We looked for a crystal with a Fermi velocity of 2.95 ×10⁵ m/s, give or take 0.20 ×10⁵ m/s, among 12 crystals that contain carbon. Candidates were calculated one by one with revPBE in SIESTA.

Earlier calculations give the volume per atom of each candidate, listed below.

| candidate | structure | volume per atom (Å³) |
|---|---|---|
| TiNbCN | R3m | 10.7 |
| TaVC2 | P-3m1 | 10.8 |
| ZrTaC2 | R-3m | 12.1 |
| TiCrCN | R3m | 9.6 |
| HfTaC2 | P4/mmm | 12.0 |
| NbC | rock salt | 11.4 |
| TaC | NiAs type | 11.9 |
| TaCrC2 | P4/mmm | 10.5 |
| VMoC2 | P-3m1 | 10.1 |
| TiTaC2 | R-3m | 10.8 |
| TiTaCN | R3m | 10.7 |
| MoC | WC type | 10.5 |

The choice is guided by earlier results for crystals that contain carbon, where the Fermi velocity is mostly higher when the volume per atom is larger.

A first calculation for TiNbCN gives a Fermi velocity of 6.02 ×10⁵ m/s. Since that is too high, we pick TiCrCN, whose volume per atom is smaller at 9.6 Å³. Its result is 3.14 ×10⁵ m/s. That matches the target of 2.95 ×10⁵ m/s, so the search ends here.